**Tuning the lattice parameter c of OsO2 (rutile) by pressure**

The question addressed here is what pressure gives OsO2 (rutile) a lattice parameter c of 3.1866 Å, allowing a deviation of 0.0010 Å. It is answered by calculations with PBE in SIESTA. Runs can be carried out at 0, 5, 10 and 15 GPa and at no other settings.

Starting at 0 GPa, the calculation returns 3.2121 Å. The result up to this point is too high. Given that pressure usually shortens the lattice parameters, the setting 5 GPa is taken next, and it gives 3.2024 Å. From a linear estimate based on the last two runs, about 13.1 GPa is expected to give the target. The calculation is therefore run at 15 GPa and returns 3.1863 Å. This agrees with the target of 3.1866 Å within the tolerance, and the search ends after three runs.